# Identification of a crystal with the required band gap among crystals of space group P1 that contain oxygen

Which of 11 crystals of space group P1 that contain oxygen has a band gap of 5.30 eV, within 0.09 eV? Candidates are calculated one after another with mBJ in VASP. The calculations were based on structures previously relaxed with PBE.

The mean atomic mass, already known for each candidate, is listed below.

```
candidate    mean atomic mass (u)
SiGeC2O8                       21
Zr3HfO8                        48
Si2GeSnO8                      31
Ga3In5O12                      49
Si2GeSn3O12                    38
CaZnCd2O4                      49
SiGeSn2O8                      39
Hf2TiGeO8                      50
LuYNb2O8                       48
Al3In5O12                      42
HfSiGe2N4O2                    44
```

Among crystals of space group P1 that contain oxygen, a higher mean atomic mass has mostly been found together with a smaller band gap in earlier calculations, and the search is guided accordingly.

First, CaZnCd2O4 is calculated. Its band gap is 2.47 eV. Since the value is too low, SiGeC2O8 is calculated next for its lower mean atomic mass of 21 u. The result is 6.82 eV. A straight line through the last two points meets the target at a mean atomic mass of about 31 u. The nearest remaining crystal is Si2GeSnO8 (31 u), which gives 5.25 eV. This crystal is therefore the one that was sought, and the search ends.